Out of 8 crystals of space group Pmmm, I want one whose volume per atom comes to 13.095 Å³ within 0.200 Å³. The calculations use PET-OMat-S in UPET, and I do them for one candidate at a time.

The mean atomic mass of each candidate is known in advance, as listed here.

```
candidate,mean atomic mass (u)
NiPdPtRu,115.3
FePd3,93.8
AlCo2Rh,61.9
Mn2CoNi5,57.8
InCuAgPt,120.3
Hf2TaNbGe4,115.2
Al4NiCu2Ir,60.7
Al8Co3Ru5,56.1
```

Among crystals of space group Pmmm, a higher mean atomic mass has mostly gone with a larger volume per atom in earlier results, so I chose the next candidate on that basis. The first candidate is Hf2TaNbGe4, with a volume per atom of 17.997 Å³. The value lies above the target, which points to a lower mean atomic mass. The next candidate is Al8Co3Ru5, with 56.1 u, and it yields 12.898 Å³. This is the crystal I was looking for, so the search ends here.